This search uses HISS in the unnamed code to find out at which biaxial strain in the (001) plane the band gap of AlN (rock salt) comes to 6.68 eV, within 0.01 eV. The structures used here had been relaxed beforehand with a different method, r2SCAN. Runs can be done only at -3.6, -2.4, -1.2 and 0 %, and at no other settings.

The search opens with a run at 0 %. The result is 6.96 eV.

Run one used an extreme setting, and its value was too high. That leaves settings on one side only, and −1.2 % comes next, giving 6.92 eV.

Right direction, but still short of the target. The next run is further along, at −3.6 %, and gives 6.68 eV.

Close enough to 6.68 eV, so no further runs are needed.